### NaBr (rock salt): the biaxial strain in the (001) plane for a given minimum direct gap

This search looks for the biaxial strain in the (001) plane that gives NaBr (rock salt) a minimum direct gap of 4.008 eV ± 0.010 eV. The runs are made with PBEsol in GPAW. The available settings are limited to 0, +1.5, +3 and +4.5 %.

A first calculation at 0 % yields 4.075 eV.

The first run used a setting at one end of the range. Its value was too high. Only settings on one side remain. The next run uses +3 %. It gives 3.934 eV.

Joined by a straight line, the last two runs reach the target at about +1.4 %. So the next run is at +1.5 %, the nearest setting available. It gives 4.003 eV.

The target is met at +1.5 %, with 4.003 eV. That took three runs.